Which of these 13 films that contain lanthanum has a density of states near the Fermi level of 1.237 states/eV per atom, within 0.030 states/eV per atom? The density of states near the Fermi level is calculated with r2SCAN in the unnamed plane-wave code, one candidate at a time.

The mean nearest-neighbour distance of each candidate comes from earlier calculations and is collected in the following table.

| candidate | crystal structure | film | mean nearest-neighbour distance (Å) |
|---|---|---|---|
| LaIrGe3(100) | I4mm | 11.2 Å | 2.5813 |
| LaAlSi2(11-20) | P-3m1 | 10.4 Å | 2.6068 |
| Th3LaNi4(100) | – | 14 Å, La at the surface | 2.7396 |
| LaGeSn(100) | I-4m2 | 8.7 Å | 2.8215 |
| LaCo2Ge(11-20) | R-3m | 8.1 Å | 2.4298 |
| LaRhSi3(100) | I4mm | 12.7 Å | 2.5223 |
| LaC2(110) | I4/mmm | 11.2 Å | 1.7406 |
| La3Y2C10(110) | – | 14 Å, Y at the surface | 1.7256 |
| LaMg2Zn2(100) | I4/mmm | 6.5 Å | 2.7413 |
| LaIrP(110) | I4_1md | 4.4 Å | 2.4552 |
| La2CoCuO6(11-20) | R-3 | 5.5 Å | 1.9410 |
| Sr2La3C10(110) | – | 14 Å, Sr at the surface | 1.7322 |
| La3In(111) | Cu3Au type | 5.9 Å | 3.3254 |

Among films that contain lanthanum, a larger mean nearest-neighbour distance has mostly gone with a higher density of states near the Fermi level in earlier results. That is a useful guide for picking the next candidate.

First up is Sr2La3C10(110), with a result of 0.220 states/eV per atom.

That is below the target. Next comes La3In(111), with a larger mean nearest-neighbour distance of 3.3254 Å, and it gives 1.256 states/eV per atom.

La3In(111) comes in at 1.256 states/eV per atom, which meets the target.